Using UPET and PET-OMAD-S, we search for the share of Mg replaced by Hf at which MgB2 (P6/mmm) reaches a Young's modulus of 364 GPa within 9 GPa. Calculations are available only at the following settings: 0, 33.3, 66.7 and 100 %.

Starting at 66.7 %, the calculation yields 432 GPa.

The value is too high, but one result does not show the direction. A second run at 33.3 % gives 365 GPa.

The search ends at 33.3 % with 365 GPa, after two runs.